Among 8 crystals of space group R3, we are looking for a minimum optical phonon frequency of 35.21 cm⁻¹, within 2.00 cm⁻¹, calculating one candidate after another with GFN1-xTB in tblite.

For each candidate, the mean nearest-neighbour distance is known from calculations done before. The values are:

\begin{tabular}{lr}
\hline
candidate & mean nearest-neighbour distance (Å) \\
\hline
Ge7C5 & 1.88 \\
Si6Ge7Sn & 2.47 \\
In6AsP5 & 2.59 \\
Al6AsP5 & 2.40 \\
Si5SnC6 & 1.93 \\
In8AsP7 & 2.56 \\
In7As6P & 2.61 \\
AlGa7As6P2 & 2.42 \\
\hline
\end{tabular}

Among crystals of space group R3, a larger mean nearest-neighbour distance has mostly gone with a lower minimum optical phonon frequency in earlier results, so that is our guide here.

The first candidate is Al6AsP5, and it gives 83.66 cm⁻¹.

Too high. Going to a larger mean nearest-neighbour distance, we tried In7As6P (2.61 Å) and got 33.74 cm⁻¹.

With that, we have found the crystal we wanted, and no further candidates need checking.